The goal is a lattice parameter c of 31.306 Å for Pb5Te4S (I4/mmm), with a tolerance of 0.050 Å, and the setting we vary is the pressure. Each run is a PBEsol calculation in SIESTA. The set of possible runs is limited to 0, 1.5, 3 and 4.5 GPa.

Starting at 0 GPa, the result is 31.760 Å. The value so far is too high. We know that pressure usually shortens the lattice parameters, so the next setting should lie on the side that corrects this. That points to 1.5 GPa, which gives 31.463 Å.

We're closer but still short of the target, so we go on to 3 GPa. That gives 31.205 Å. The search stops with no setting found. The two neighbours 1.5 GPa and 3 GPa bracket the target, 31.306 Å, but both results are outside the tolerance. We report 3 GPa as the closest, at 31.205 Å, and note that a straight line between the two results reaches the target at about 2.4 GPa.